### Tuning the c-axis product of resistivity and mean free path of YZn (CsCl type) by biaxial strain in the (001) plane

Calculations with r2SCAN in the unnamed code are used to determine the biaxial strain in the (001) plane at which YZn (CsCl type) has a c-axis product of resistivity and mean free path of 11.05 ×10⁻¹⁶ Ω m², within 0.08 ×10⁻¹⁶ Ω m². Runs can be carried out at -2, -1, +1 and +2 %, and at no other settings.

The search begins at −2 %, where the result is 10.30 ×10⁻¹⁶ Ω m².

Because the opening run at the extreme end of the range already produced a value below the target, the search could move in one direction only. At −1 % the result was 10.88 ×10⁻¹⁶ Ω m².

Further along in the same direction, at +1 %, the calculation gives 11.29 ×10⁻¹⁶ Ω m², as the previous step was too short.

The target 11.05 ×10⁻¹⁶ Ω m² falls between the results for −1 % and +1 %, which are adjacent settings. Both miss the tolerance. Closest: −1 %, at 10.88 ×10⁻¹⁶ Ω m². A straight line between the two results crosses the target near −0.2 %.